### Finding a crystal with a given bulk modulus among crystals of space group Fm-3m that contain gold

Here the question is which of 9 crystals of space group Fm-3m that contain gold reaches a bulk modulus of 42.15 GPa, give or take 7.00 GPa. The bulk modulus is computed for one candidate at a time, with PBEsol in VASP 6.6.1. The table below gives the formation energy for each candidate, taken from earlier calculations.

\begin{tabular}{lr}
\hline
candidate & formation energy (eV/atom) \\
\hline
Au7Pd & -0.0423 \\
Li3Au & -0.3718 \\
Ni7Au & 0.0774 \\
Na3Au & -0.1201 \\
Au7W & 0.3552 \\
AuPt7 & 0.0301 \\
Cu6AuPt & -0.1055 \\
Cu6AuPd & -0.0800 \\
Na6AgAuO2 & -0.7047 \\
\hline
\end{tabular}

We can use a trend from earlier results for crystals of space group Fm-3m that contain gold: those with a higher formation energy mostly show a higher bulk modulus. Starting with Au7Pd, we obtain 179.95 GPa. This is too high, so we move to a crystal with a lower formation energy: Na6AgAuO2, with -0.7047 eV/atom. It gives 32.63 GPa. The result lies below the target, so we pick Li3Au, whose formation energy of -0.3718 eV/atom is higher. Its result is 37.54 GPa. This matches the target of 42.15 GPa within the tolerance, so this crystal is the one we were looking for, found after three runs.